Finding a crystal with a given longitudinal speed of sound among crystals of three elements

This page records a search among 11 crystals of three elements for a longitudinal speed of sound of 6.62 km/s, with a tolerance of 0.20 km/s. Each candidate is calculated in turn with MACE-MPA-0+D3(BJ) in MACE 0.3.16.

The mean atomic mass of all candidates is already available, as shown in the following table.

| candidate | mean atomic mass (u) |
|---|---|
| Al8As5P3 (P2) | 43 |
| AlIn7N8 (Cm) | 59 |
| Hf3TiO8 (P-43m) | 59 |
| YAlO3 (C2/m) | 33 |
| CaZrO3 (R-3) | 36 |
| ZrPdSn (half-Heusler) | 105 |
| HfSi5N8 (R-3m) | 31 |
| MgGeO3 (Pnma) | 29 |
| In5AsP4 (I-4m2) | 77 |
| Si3SnC4 (P-43m) | 31 |
| ScInN2 (P3m1) | 47 |

The choice is guided by earlier results for crystals of three elements, in which candidates with a higher mean atomic mass mostly have a lower longitudinal speed of sound.

1. The first candidate is AlIn7N8, and its longitudinal speed of sound comes out as 5.61 km/s.
2. This is below the target, so we move to a crystal with a lower mean atomic mass, namely ScInN2 (47 u), which gives 5.75 km/s.
3. The value falls short of the target, which points to a lower mean atomic mass. The next candidate is YAlO3, with 33 u, giving 7.38 km/s.
4. The linear estimate from the last two results is a mean atomic mass of about 40 u. The closest remaining candidate is Al8As5P3, at 43 u, which gives 6.65 km/s.

That matches the target of 6.62 km/s, and the search stops after four runs.